A mean nearest-neighbour distance of 2.388 Å, within 0.030 Å, was sought among 10 crystals of space group Pm by calculating one candidate at a time with SCAN in VASP 6.6.1. For all candidates, the mean atomic mass is known in advance, as listed below.

```
candidate      mean atomic mass (u)
Mg2BeCd2HgS6                   56.3
V2W2Si5Ge3                     69.0
Ge2SeSO6                       35.2
Ni2PdRuGe4                     76.9
Mg2BeCd2HgTe6                 104.1
PdPt2RuGe4                    111.0
Zr2HfMoSi4                     71.2
HfMoO5                         50.6
Mg2BeCd2HgSe6                  79.7
SiGe5N8                        35.9
```

Among crystals of space group Pm, a higher mean atomic mass has been found in earlier results to go mostly with a larger mean nearest-neighbour distance, and the choice of candidates was guided accordingly. First, Ge2SeSO6 was calculated, yielding a mean nearest-neighbour distance of 1.701 Å. A crystal with a higher mean atomic mass was needed after this low value, and Mg2BeCd2HgSe6, at 79.7 u, was calculated, giving 2.474 Å. A straight line through the last two results places the target at a mean atomic mass of about 74.7 u. Of the remaining candidates, Ni2PdRuGe4 comes nearest (76.9 u), and it gave 2.391 Å. The search was accordingly concluded, this crystal being the one that was looked for.